**Searching crystals that contain tungsten for a given transverse speed of sound**

Question: which of 14 crystals that contain tungsten has a transverse speed of sound of 4.3 km/s, within 0.1 km/s? The transverse speed of sound is calculated with PBEsol in the unnamed plane-wave code, one candidate at a time. The volume per atom of each candidate is known from earlier calculations and listed below.

```
candidate   structure  volume per atom (Å³)
W4C3             Cmmm                11.079
BaW2Se6          C2/m                27.504
MgPt2W         P4/mmm                15.290
Ti6Co2NiW3       Cmmm                14.220
NbWMo2        Heusler                15.866
WMoSi2Ge2      P4/mmm                14.074
PtIrWMo          Pmm2                14.767
Ta3W2N5         P-6m2                10.401
ZrWN2           P-3m1                10.854
AlWAsC           P3m1                15.814
TaNb2WC2         P3m1                13.360
TiTaW2         P4/mmm                16.057
V2W3C5          P-6m2                 9.824
TaWSi2Ge2      P4/mmm                14.572
```

For crystals that contain tungsten, a larger volume per atom has mostly gone with a lower transverse speed of sound in earlier results, and the choice follows this.

1. The search starts with BaW2Se6, which gives 1.5 km/s.
2. The result is below the target. A smaller volume per atom is needed, so TaNb2WC2 (13.360 Å³) comes next and gives 3.4 km/s.
3. The value falls short of the target, so the choice moves to a smaller volume per atom. V2W3C5 (9.824 Å³) gives 4.3 km/s.

This crystal meets the target 4.3 km/s, and the search ends.